At which share of Sb replaced by As does FeSbS (P2_1/c) have a lattice parameter a of 5.675 Å, to within 0.020 Å? Calculations with PBEsol in VASP 6.6.1 are used to answer this. The available settings are 0, 25, 50, 75 and 100 %, and runs at settings in between are not possible.

Starting at 25 %, the calculation gives 5.904 Å. As the value is above the target and the direction is not yet known, a run at 50 % follows. The result is 5.824 Å.

From the last two runs, a straight line puts the target at about 97 %. Closest to that is 100 %, with a result of 5.661 Å. This lies within the tolerance, so the search ends here.

The table below lists every run described above, in the order in which it was made.

| share replaced (%) | a (Å) |
|---|---|
| 25 | 5.904 |
| 50 | 5.824 |
| 100 | 5.661 |